The aim is to find which of 14 crystals of the CsCl type has a bulk modulus of 127 GPa to within 7 GPa. Candidates are taken one at a time and calculated with r2SCAN in VASP. The candidates and their volume per atom, as known from earlier calculations, are these:

| candidate | volume per atom (Å³) |
|---|---|
| TiMo | 15.738 |
| FeCo | 11.424 |
| ScPd | 17.917 |
| TiRu | 14.462 |
| AlCo | 11.232 |
| NbCu | 15.023 |
| HfCu | 16.577 |
| ZrRu | 17.332 |
| CaIn | 28.401 |
| GaNi | 11.907 |
| InI | 37.471 |
| AgPb | 23.692 |
| HfRu | 16.791 |
| YMg | 27.692 |

In crystals of the CsCl type, as earlier results show, the bulk modulus mostly decreases as the volume per atom becomes larger. This served as our guide in the search.

Our first candidate, TiMo, gives a bulk modulus of 181 GPa. The result is above the target. We therefore pick ScPd, whose volume per atom is larger at 17.917 Å³, and obtain 123 GPa. This is the crystal we were looking for, so the search ends here.